The task is to find the biaxial strain in the (0001) plane at which Li2TaNbO6 (R-3) has a volume per atom of 11.4 Å³, to within 0.1 Å³, using calculations with MACE-MPA-0 in MACE 0.3.16. For this task, the runs have been set up at 0, +0.8, +1.6 and +2.4 % and at no other settings.

The first calculation, at 0 %, yields 11.0 Å³.
Since the value is too low and stretching a crystal usually gives it more volume, there is no need to test settings on the other side. The next run, at +0.8 %, produces 11.1 Å³.
That moved us towards the target without reaching it, so the next run is further on, at +1.6 %. It gives 11.2 Å³.
The result improved but did not reach the target, so we continue to +2.4 %, where the calculation gives 11.4 Å³.
That is close enough to the target of 11.4 Å³, and the search stops after four runs.